Following the volume per atom of VN (WC type) as the strain along [1-100] under uniaxial stress changes, up to the target value

The question here is at which strain along [1-100] under uniaxial stress the volume per atom of VN (WC type) reaches 8.403 Å³, within 0.008 Å³, and we answer it with PBEsol calculations in VASP. Keep in mind, though, that runs are possible at 0, +1, +2 and +3 % and nowhere in between.

The first run is at 0 %, and it comes out at 8.357 Å³.
The value so far is too low, and since stretching a crystal usually gives it more volume, the next setting to try is +1 %, which gives 8.408 Å³.
That is close enough, and with two runs made the search is finished.
For exactly 8.403 Å³, interpolation between the runs gives about +0.90 %.